The aim here is to find the biaxial strain in the (100) plane that gives Si3GeO8 (C2/m) a band gap of 3.739 eV, within 0.020 eV. I ran the calculations with revPBE+D3(BJ) in GPAW. The structures used here had already been relaxed with PBEsol. The settings are limited to -1, -0.5, 0, +0.5 and +1 %, so any run has to use one of them.

I started at -1 %, which gave 3.933 eV. My first run used a setting at one end of the available range, and its value was already too high. That left only the settings on one side, so I ran -0.5 % next, which gave 3.827 eV. The last two runs put the target at about -0.08 % on a straight line. At 0 %, the nearest available setting, I got 3.727 eV. Since this lies within the tolerance, no further runs were needed. The search took three runs in total.